Selection of a crystal with a prescribed change in volume per atom from calcium-doped crystals

This entry documents a search among 8 calcium-doped crystals for a change in volume per atom of 2.852 % (tolerance 0.100 %), evaluating candidates individually with r2SCAN in VASP.

Earlier calculations give the following values of distance to the site's neighbours for the candidates.

```
candidate    crystal structure                      defect  mean distance to neighbours (Å)
Ga3AgAs2Se2              P-4m2  Ca-doped, cell of 32 atoms                           2.8056
BaAlSi                   P-6m2  Ca-doped, cell of 24 atoms                           3.5069
YNbNi2Sn2                  R3m  Ca-doped, cell of 24 atoms                           3.0121
InCuSe2                  I-42d  Ca-doped, cell of 32 atoms                           2.7840
InAs               zinc blende  Ca-doped, cell of 32 atoms                           2.8168
YB6                      Pm-3m  Ca-doped, cell of 28 atoms                           3.0118
Sr2ZrTiO6                 I4/m  Ca-doped, cell of 40 atoms                           2.8180
GaN                   wurtzite  Ca-doped, cell of 36 atoms                           2.2425
```

In earlier results for calcium-doped crystals, the change in volume per atom was mostly smaller when the distance to the site's neighbours was larger. This tendency is used to select among the candidates.

For Ca-doped BaAlSi, the first crystal calculated, the change in volume per atom is −2.260 %. Since the result is below target, Ca-doped GaN is chosen for its smaller distance to the site's neighbours of 2.2425 Å. It gives 2.790 %. The result is close enough to 2.852 %, so this is the crystal that was looked for. The search took two runs.